The task: find the share of F replaced by Cl at which CsPbF3 (Amm2) has a volume per atom of 34.23 Å³, to within 0.50 Å³. Each run is a PET-MAD-S 1.6 calculation in UPET. Keep in mind that runs can be done at 0, 66.7, 83.3 and 100 % and nowhere in between.

The first run, at 83.3 %, gives 33.07 Å³. The result lies below the target. A second run at 100 % shows which way to go: it gives 35.59 Å³. Here the search ends without a match. The results for 83.3 % and 100 % bracket 34.23 Å³, but neither is close enough. The best available is 83.3 %, giving 33.07 Å³. Straight-line interpolation puts the target at about 91 %.